Searching crystals of space group I4/mmm for a desired maximum zone-centre phonon frequency without LO shift

Among 9 crystals of space group I4/mmm, we look for one with a maximum zone-centre phonon frequency without LO shift of 317.4 cm⁻¹, within 9.0 cm⁻¹, calculating the maximum zone-centre phonon frequency without LO shift with MACE-MPA-0 in MACE 0.3.16 for one candidate at a time.

The mean nearest-neighbour distance of each candidate is known from earlier calculations and is listed below.

| candidate | mean nearest-neighbour distance (Å) |
|---|---|
| Al2Co | 2.50 |
| GaNi7P2 | 2.30 |
| Ag3Pd | 2.89 |
| Ni2Pt | 2.53 |
| V8Au | 2.54 |
| Sn4PbSe5 | 3.01 |
| NiCu2Pt | 2.61 |
| Ni2PtSi6 | 2.38 |
| CaMn2Ga2 | 2.65 |

We are guided by earlier results for crystals of space group I4/mmm, in which a larger mean nearest-neighbour distance mostly came with a lower maximum zone-centre phonon frequency without LO shift. First in line is NiCu2Pt. Its maximum zone-centre phonon frequency without LO shift is 216.4 cm⁻¹. This is too low, so we turn to a crystal with a smaller mean nearest-neighbour distance: Ni2PtSi6, whose mean nearest-neighbour distance is 2.38 Å. It gives 319.6 cm⁻¹. That result lies within the tolerance, which makes this crystal the one sought. The search took two runs in total.